Tuning the Fermi velocity of TiAl (WC type) by varying the biaxial strain in the (0001) plane

We sought the biaxial strain in the (0001) plane at which the Fermi velocity of TiAl (WC type) reaches 2.932 ×10⁵ m/s, within 0.007 ×10⁵ m/s. The Fermi velocity was calculated with PBEsol in ABINIT. Only 0, +1, +2 and +3 % are available as settings for the runs.

The run at 0 % gives 2.985 ×10⁵ m/s. The result of the first run was too high. That run used a setting at the end of the range, so only one side was left to search. With +1 %, the value was 2.927 ×10⁵ m/s. This lies within the tolerance, which ends the search after two runs. From interpolation between the runs, we estimate that 2.932 ×10⁵ m/s is met exactly at about +0.91 %.